### Searching crystals that contain niobium for a wanted volume per atom

Here we have 12 crystals that contain niobium, and we look for one with a volume per atom of 19.85 Å³, within 0.80 Å³. The volume per atom is calculated for one candidate at a time with PBE in the unnamed code. We already have the mean atomic mass for all candidates, as listed here:

| candidate | structure | mean atomic mass (u) |
|---|---|---|
| Nb3Si2O | P4/mbm | 58 |
| Zr2Nb | cubic Laves | 92 |
| NbTe | P6/mmm | 110 |
| NaHf3NbBi3 | R-3m | 160 |
| MgNb2O5 | Cmcm | 36 |
| NbSi | P6_3/mmc | 60 |
| Nb2B3C | P4/mmm | 38 |
| Nb2SiO3 | P-6m2 | 44 |
| Ca3Nb | Cu3Au type | 53 |
| Nb3C4 | Pm-3m | 47 |
| LiNbO3 | R-3c | 30 |
| YNb | zinc blende | 91 |

Earlier results tell us something useful about crystals that contain niobium: when the mean atomic mass is higher, the volume per atom is mostly larger as well. This guides which candidate we pick. We begin with Nb3C4, and the result is 12.10 Å³. Too low. So we look for a higher mean atomic mass and choose YNb, at 91 u. Its result is 31.91 Å³. A straight line through the last two results puts the target at a mean atomic mass of about 64 u. Of the crystals left, NbSi comes nearest, with 60 u, and it gives 21.03 Å³. A linear estimate based on the last two results points to a mean atomic mass of about 57 u. We pick Nb3Si2O, whose mean atomic mass of 58 u is nearest among the remaining crystals, and get 14.39 Å³. This search ends without finding the crystal we wanted. According to the results so far and the rule we used to choose candidates, its mean atomic mass should lie between 58 u and 60 u. None of the untried candidates has a mean atomic mass in that range. Over all four runs, the closest result was the one for NbSi, at 21.03 Å³.